### LiCl (rock salt): choice of share of Li replaced by Na for a target band gap

At what share of Li replaced by Na does the band gap of LiCl (rock salt) reach 5.46 eV, within 0.07 eV? Calculations with PBEsol in VASP 6.6.1 answer this. The choice of setting is limited to 0, 25, 50, 75 and 100 %.

At 25 %, the first result is 5.82 eV. The value is above the target. A second run at 50 % is needed to find the direction. It gives 5.45 eV. The search ends here, after two runs. The result is within the tolerance.